Which of 10 crystals that contain indium has a Young's modulus of 202.37 GPa, within 9.00 GPa, is determined by calculating the Young's modulus of one candidate at a time with SevenNet-l3i5+D3(BJ) in SevenNet.

The table below lists the mean nearest-neighbour distance of each candidate, taken from earlier calculations.

```
candidate,structure,mean nearest-neighbour distance (Å)
In2AsP,P-4m2,2.586
AlInO3,Imma,1.945
Sc4InN5,C2/m,2.231
AlInCu2O4,Imm2,1.897
GaIn3Se3S,Pm,2.534
Y2GaInN4,P-42m,2.094
GaIn4Sb5,I-4,2.742
AlIn2P3,P3m1,2.447
In6Te3Se2S,Cm,2.725
AlIn3N4,P3m1,2.058
```

For crystals that contain indium, earlier results indicate that the Young's modulus is mostly lower where the mean nearest-neighbour distance is larger. This trend is used to select the next candidate.

The search begins with AlInO3, which gives 257.61 GPa.

This is above the target, so a crystal with a larger mean nearest-neighbour distance is taken next: Y2GaInN4, with a mean nearest-neighbour distance of 2.094 Å. It gives 93.60 GPa.

From the last two results, a linear estimate locates the target at a mean nearest-neighbour distance of about 1.995 Å. AlIn3N4, at 2.058 Å, is the closest candidate left and gives 151.43 GPa.

The search ends without a match. Given the results so far and the rule that guided the search, the wanted crystal should have a mean nearest-neighbour distance between 1.945 Å and 2.058 Å, yet none of the untried candidates falls in that interval. The closest result was that of AlIn3N4, at 151.43 GPa.